## HfOs (CsCl type): adjusting thickness of a film with (110) faces to obtain a required surface energy

The aim is to find the thickness of a film with (110) faces at which HfOs (CsCl type) attains a surface energy of 2.351 J/m² (tolerance 0.001 J/m²). Calculations with MACE-MPA-0 in MACE 0.3.16 are used to answer this. Only the settings 4.6, 6.8, 9.1 and 11.4 Å are accessible to the calculations.

At 4.6 Å, the initial calculation yields 2.354 J/m².

An extreme setting was used for the first run, and the resulting value exceeded the target. The remaining settings all lie on one side of it. Of these, 9.1 Å came next and gave 2.256 J/m².

The target lies between the results at 4.6 Å and 9.1 Å, so 6.8 Å is tried next. It gives 2.351 J/m².

With this result inside the tolerance, the search stops.